### Searching films with (11-20) faces for a given ionisation energy

Which of 17 films with (11-20) faces has an ionisation energy of 5.07 eV, within 0.10 eV? The ionisation energy was calculated for one candidate at a time with WC in SIESTA 5.4.2. The following table lists the band gap of each candidate, taken from earlier calculations.

```
candidate,crystal structure,film,band gap (eV)
SnPbTeS(11-20),R3m,8.6 Å,0.9
ZnCdTeSe(11-20),R3m,6.6 Å,1.7
Mg2Zn2SeS3(11-20),P3m1,5.9 Å,2.9
MgSnN2(11-20),P-6m2,3.7 Å,0.4
LuScBiSb(11-20),R3m,4.3 Å,0.4
AlInSbN(11-20),P3m1,3.9 Å,1.5
SiGe2Sn(11-20),R3m,"6.2 Å, H-capped",1.3
MgZn2N2(11-20),P-3m1,9.9 Å,0.4
CsBiBrF5(11-20),–,"8 Å, Br at the surface",1.3
BaAgAs(11-20),P6_3/mmc,9.1 Å,0.6
Bi(11-20),R-3m,6.9 Å,0.3
Sn2SbCl(11-20),R-3m,4.5 Å,0.2
Si7C(11-20),P3m1,3.6 Å,0.7
CsBiHF5(11-20),–,"8 Å, H at the surface",3.2
CaHgI2F2(11-20),R-3m,5.9 Å,2.0
In2SbAs(11-20),R3m,6.7 Å,0.3
Li2ZnCdP2(11-20),R3m,8.4 Å,1.3
```

For films with (11-20) faces, earlier results indicate that the ionisation energy is mostly higher where the band gap is larger. The choice of candidates follows this tendency. The value obtained for CaHgI2F2(11-20), the starting candidate, is 5.72 eV. To lower the result, a candidate with a smaller band gap is needed. AlInSbN(11-20), at 1.5 eV, gives 4.99 eV. The result falls within the tolerance, so this crystal is the one that was looked for, and the search ends after two runs.